Using PET-OMAD-S in UPET, the defect formation energy was calculated for one candidate at a time, to find which of 11 boron vacancies reaches −1.20 eV, within 0.10 eV. The table lists the outward shift of the neighbours of the candidates, as obtained in earlier calculations.

| candidate | crystal structure | defect | mean outward shift of neighbours (Å) |
|---|---|---|---|
| WMoB | P3m1 | B vacancy, cell of 26 atoms | 0.0 |
| LaIr3B2 | P6/mmm | B vacancy, cell of 35 atoms | 0.1 |
| Be2B | antifluorite | B vacancy, cell of 47 atoms | 0.1 |
| WB2 | P6_3/mmc | B vacancy (site 3 of 3), cell of 47 atoms | −0.1 |
| NbB2 | P6/mmm | B vacancy, cell of 23 atoms | 0.0 |
| MgHfB4 | Pmmm | B vacancy (site 1 of 2), cell of 23 atoms | 0.2 |
| VB2 | P6/mmm | B vacancy, cell of 23 atoms | 0.0 |
| ScTaB4 | Pmmm | B vacancy (site 2 of 2), cell of 23 atoms | 0.1 |
| NiB | Cmcm | B vacancy, cell of 23 atoms | 0.0 |
| AlBSb2 | R3m | B vacancy, cell of 27 atoms | −0.2 |
| Ti3NbB4 | Pm | B vacancy (site 1 of 4), −2.4% biaxial strain in the (010) plane, cell of 31 atoms | 0.1 |

Within boron vacancies, the outward shift of the neighbours and the defect formation energy have mostly risen together in earlier results: a larger outward shift of the neighbours, a higher defect formation energy. That helps decide where to look.

Starting with the B vacancy in VB2, the calculated defect formation energy is 1.03 eV. That is too high, so a crystal with a smaller outward shift of the neighbours comes next: the B vacancy in AlBSb2, with an outward shift of the neighbours of −0.2 Å. It gives −1.19 eV. This crystal is the one we were looking for, so the search stops here.